**Finding the right biaxial strain in its plane for a target minimum direct gap of InS (single layer)**

At what biaxial strain in its plane is the minimum direct gap of InS (single layer) equal to 2.297 eV, within 0.030 eV? We settle this with PBEsol calculations in VASP 6.6.1. Calculations can be done at -1.5, -0.75, 0, +0.75 and +1.5 % and at no other settings.

Starting at +0.75 %, we obtain 1.870 eV.
Too low so far. A second run at -0.75 %, to learn the direction, gives 2.141 eV.
A linear estimate from the last two points puts the target near -1.61 %, so we run at -1.5 %, the closest setting, and get 2.278 eV.
That meets the target, so we stop after three runs.